## Target maximum zone-centre phonon frequency without LO shift search across crystals of two elements

We search 14 crystals of two elements for one with a maximum zone-centre phonon frequency without LO shift of 233.87 cm⁻¹, give or take 5.00 cm⁻¹, running EAM in LAMMPS for one candidate at a time.

The mean atomic mass is already known for every candidate:

\begin{tabular}{lrr}
\hline
candidate & structure & mean atomic mass (u) \\
\hline
Cu6Pt & R-3m & 82.34 \\
Ta2Mo3 & R-3m & 129.95 \\
Ni2Cu7 & P-31m & 62.47 \\
NiAg3 & Pmm2 & 95.58 \\
Pd3Pt5 & I4/mmm & 161.83 \\
AlW7 & P2/m & 164.23 \\
FeCo3 & Cu3Au type & 58.16 \\
Co3Au & Cu3Au type & 93.44 \\
Al2Cu & P-3m1 & 39.17 \\
Co5Cu3 & Pmm2 & 60.66 \\
AlPt4 & I4/m & 161.46 \\
Co3Pd4 & C2/m & 86.07 \\
Au3Pd & Cu3Au type & 174.33 \\
Co9Cu & Amm2 & 59.39 \\
\hline
\end{tabular}

The choice follows a trend from earlier results: in crystals of two elements, the mean atomic mass and maximum zone-centre phonon frequency without LO shift mostly move in opposite directions, so a higher mean atomic mass points to a lower maximum zone-centre phonon frequency without LO shift.

We start with Co5Cu3 and get 302.80 cm⁻¹.

The result lies above the target. Next is Ta2Mo3, whose mean atomic mass is higher (129.95 u), and it yields 237.06 cm⁻¹.

The result meets the target of 233.87 cm⁻¹, so this crystal is the answer.